For Ca2ScNbO6 (P4/mmm), the goal is a band gap of 1.338 eV within 0.004 eV, and PBEsol calculations in GPAW are used to find the pressure that achieves it. Runs were possible at 0, 1.5, 3 and 4.5 GPa and at no other settings, which limits the question to these points.

The first run, at 0 GPa, gives 1.367 eV. With the first run at a limit of the range and its value too high, the search could move in one direction only. It turned next to 3 GPa, and the result was 1.313 eV. A straight line through the last two runs reaches the target at about 1.6 GPa. The nearest available setting is 1.5 GPa, which gives 1.340 eV. The value is therefore acceptable, and the search concludes after three runs in total.

Each run described in this section appears in the table below, arranged in the order in which it was made.

| pressure (GPa) | band gap (eV) |
|---|---|
| 0 | 1.367 |
| 3 | 1.313 |
| 1.5 | 1.340 |